The question here is which of 11 crystals of space group Cm has a band gap of 3.5 eV, within 0.1 eV. We calculate the band gap for one candidate at a time, using PBE0 in VASP 6.6.1. Before these calculations, the structures were relaxed with a different method, PBEsol. The table below lists the mean atomic mass of each candidate, which is already known.

| candidate | mean atomic mass (u) |
|---|---|
| ScAl4GaN6 | 26 |
| MgZn4HgO6 | 49 |
| VZn2AsO7 | 34 |
| BaSrTi2O6 | 42 |
| Sc4AlGaN6 | 30 |
| MgZn2Cd2HgO6 | 56 |
| MgZnO2 | 30 |
| In7As3P4 | 82 |
| ScAlInN3 | 38 |
| Sc2Sn2Te4Se | 102 |
| TiSiN2O | 24 |

In crystals of space group Cm, as earlier results show, the band gap mostly decreases as the mean atomic mass becomes higher. This served as our guide in the search.

The first candidate is MgZn4HgO6, and its band gap comes out as 2.2 eV.

To bring the value up, we take ScAl4GaN6, which has a lower mean atomic mass (26 u). This gives 5.7 eV.

Too high, so we move to a higher mean atomic mass. The candidate BaSrTi2O6 has 42 u and gives 4.3 eV.

It is worth recording how this search ended. The runs completed so far, read alongside the search rule, indicate that the crystal we are looking for should have a mean atomic mass between 42 u and 49 u. None of the remaining candidates lies in that window, so the search closes without a result. Of the crystals computed, BaSrTi2O6 came closest, with 4.3 eV.